Which of 12 crystals that contain titanium has a formation energy of -0.70 eV/atom, within 0.10 eV/atom? We calculate the formation energy one candidate at a time with PBE in GPAW 26.7.0. The candidates and their mean nearest-neighbour distances, known from earlier calculations, appear in the table.

```
candidate	structure	mean nearest-neighbour distance (Å)
Ti5Si3	P6_3/mcm	2.568
TiNbGe2	R-3m	2.600
Ti3SiC2	P6_3/mmc	2.211
Ti2V2CN3	Pmm2	2.074
Ti3Pt3SiGe2	P3m1	2.562
HfTiO4	P4/nbm	1.932
Ti2Co3Si3Ge	Amm2	2.392
Ti5Nb	Pmmm	2.884
ZrTiNb2Si4	Pmm2	2.635
Ba2Ti3PbO9	P4/mmm	2.163
Ti3NbB4	Pm	2.093
TiNbN2	P3m1	1.977
```

The search relies on earlier results for crystals that contain titanium, in which a larger mean nearest-neighbour distance mostly comes with a higher formation energy. The first candidate is Ba2Ti3PbO9, and its formation energy comes out at -2.79 eV/atom. Too low. We therefore turn to ZrTiNb2Si4, whose mean nearest-neighbour distance is larger at 2.635 Å, and obtain -0.42 eV/atom. By linear estimate from the last two results, the target lies near a mean nearest-neighbour distance of 2.579 Å. The closest remaining candidate, Ti5Si3 at 2.568 Å, gives -0.77 eV/atom. This is the crystal in question, and the search ends after three runs.